The aim of this search is to find the biaxial strain in the (001) plane at which the density of Zn5TeSe3S (Imm2) reaches 5.35 g/cm³, within 0.01 g/cm³. The question is answered with PET-OMAD-S calculations in UPET. Only the settings -1.6, -0.8, 0, +0.8 and +1.6 % are available for the runs.

As a starting point, a run at 0 % yields 5.28 g/cm³. So far the value is too low. Since stretching a crystal usually lowers its density, the next setting should lie on the side that corrects this, and -0.8 % was chosen. It gave 5.31 g/cm³.

A straight line through the last two results reaches the target at about -1.87 %. The nearest available setting is -1.6 %, which gives 5.35 g/cm³. With this result the target of 5.35 g/cm³ is met within the tolerance, and the search ends.